Candidates are taken from 14 crystals of space group Pm that contain tin and calculated one by one with UPET at the PET-MAD-S 1.6 level, until one has a Debye temperature within 10.0 K of 267.3 K.

The mean nearest-neighbour distance of each candidate is known from earlier calculations:

| candidate | mean nearest-neighbour distance (Å) |
|---|---|
| Si6Ge3Sn7 | 2.532 |
| Si6Ge4SnPbC4 | 2.071 |
| Si4GeSn3 | 2.476 |
| Si3Ge2SnN8 | 1.777 |
| HfSi2Ge2SnN8 | 1.806 |
| Si2SnN4 | 1.792 |
| Si2Ge3SnN8 | 1.798 |
| Si8Ge6SnPb5 | 2.512 |
| Hf2Ge3SnN8 | 1.901 |
| Si10GeSn | 2.374 |
| Ge3Sn3N8 | 1.892 |
| Si5Sn7 | 2.546 |
| CdSn2Pb3S6 | 2.820 |
| HfSiGe3SnN8 | 1.847 |

In earlier results for crystals of space group Pm that contain tin, mean nearest-neighbour distance and Debye temperature mostly move in opposite directions: a larger mean nearest-neighbour distance means a lower Debye temperature. This informs which candidate is tried. First calculated: Si3Ge2SnN8, with a Debye temperature of 631.8 K. The value is too high. CdSn2Pb3S6, whose mean nearest-neighbour distance is larger at 2.820 Å, is calculated next and gives 203.3 K. Fitting a straight line to the last two points gives a mean nearest-neighbour distance of about 2.664 Å. Si5Sn7, at 2.546 Å, is the nearest match left. It yields 269.0 K. This is the crystal being searched for, and the search ends.